For KCl (rock salt), the question is which share of Cl replaced by I brings the volume per atom to 38.728 Å³, within 0.700 Å³. This is answered by calculations with r2SCAN in VASP 6.6.1. Runs are limited to 0, 25, 50, 75 and 100 %, and no intermediate settings are available.

The first run, at 75 %, gives 41.845 Å³. This is too high, and a single run does not show which way to go, so a second run is made at 50 %. It gives 38.707 Å³. At 50 % we obtain 38.707 Å³, which meets the target. In total, two runs were needed. Between the runs, the value 38.728 Å³ itself would correspond to roughly 50.2 %.